**Target elastic constant C13 for BaAlGeH (P3m1): search over pressure**

The search looks for the pressure that brings the elastic constant C13 of BaAlGeH (P3m1) to 33.8 GPa within 2.0 GPa, using PBEsol calculations in Quantum ESPRESSO. Calculations can be run at 0, 2, 4 and 8 GPa and at no other settings.

At 0 GPa, the first calculation gives 26.1 GPa. The first run used an end of the available range and gave a value below the target. Only settings on one side remain, so 2 GPa is run next. It gives 33.6 GPa. With this result inside the tolerance, the search for 33.8 GPa is complete.